This section describes a search among 8 crystals of space group P3m1 for a mean nearest-neighbour distance of 2.71 Å, allowing 0.01 Å. Candidates are calculated one at a time with PBE in SIESTA 5.4.2.

The known values of the mean atomic mass for all candidates are collected in the table below.

| candidate | mean atomic mass (u) |
|---|---|
| HgPbSeS | 130 |
| Cu5Au4Sn3 | 122 |
| CuAgPt | 122 |
| Ca2AsCl | 48 |
| ScInN2 | 47 |
| AlNiCu | 50 |
| K3NaAu8 | 143 |
| Zn2Hg2SeS3 | 88 |

For crystals of space group P3m1, earlier results indicate that the mean nearest-neighbour distance is mostly larger where the mean atomic mass is higher. The choice of candidates follows this trend.

Our first calculation is for CuAgPt, and the result is 2.68 Å. This is too low, so the next candidate should have a higher mean atomic mass. We take HgPbSeS, with a mean atomic mass of 130 u, and obtain 2.71 Å. This crystal therefore meets the target of 2.71 Å within the tolerance, and the search ends after two runs.